Finding a crystal with a given mean nearest-neighbour distance among crystals that contain tin

Among 10 crystals that contain tin, one with a mean nearest-neighbour distance of 2.76 Å to within 0.03 Å was sought. Candidates were calculated one at a time with WC in GPAW 26.7.0. Below, the candidates are listed together with their mean atomic mass, which is known beforehand.

```
candidate	mean atomic mass (u)
SnSe (CsCl type)	98.84
MnNi2Sn (Heusler)	72.76
SiSn (Imm2)	73.40
Pt7Sn (Fm-3m)	185.53
Sr6SnPbO2 (Fm-3m)	88.36
SiSnC2 (P-4m2)	42.70
InNiSn (half-Heusler)	97.41
Sn2SeS (P4/mmm)	87.11
AuSn (P6_3/mmc)	157.84
Sn3N4 (Fd-3m)	58.88
```

Earlier results for crystals that contain tin show that those with a higher mean atomic mass mostly have a larger mean nearest-neighbour distance. This trend guided the choice of candidates.

The first candidate is SiSnC2, with a calculated mean nearest-neighbour distance of 1.98 Å.

Since the value falls short, a candidate with a higher mean atomic mass comes next. That is AuSn (157.84 u), which gives 2.74 Å.

Hence this crystal is the one being looked for, and no further candidates need to be examined.